Using PBEsol in GPAW, the biaxial strain in the (001) plane is varied until the density of VCoSi (half-Heusler) lies within 0.01 g/cm³ of 6.04 g/cm³. The available settings were limited to -3, -2, -1 and 0 %.

A first run is made at 0 % and gives 5.90 g/cm³. The value so far is too low. Since stretching a crystal usually lowers its density, the next setting is -1 %, which gives 5.97 g/cm³. The last two runs, joined by a straight line, point to about -2.0 %. The run is made at -2 %, the nearest available setting, with a result of 6.04 g/cm³. That result lies close enough to 6.04 g/cm³, so no further run is needed.